Using r2SCAN+rVV10 in the unnamed code, we searched for the pressure at which the lattice parameter b of SiH9C3Cl (P2_1/m) equalled 7.3121 Å within 0.0200 Å. The available settings were 0, 0.5, 1 and 1.5 GPa, and no calculations were made between or beyond them.

At 0 GPa, the first calculation gave 7.5631 Å.

At this stage the value was too high. It is known that pressure usually shortens the lattice parameters. The search therefore continued with 0.5 GPa, and the result was 7.4190 Å.

According to a straight line through the two latest points, the target lay near 0.87 GPa. A run at 1 GPa, as close to this as possible, gave 7.3172 Å.

With the result inside the tolerance around the target of 7.3121 Å, the search finished after three runs.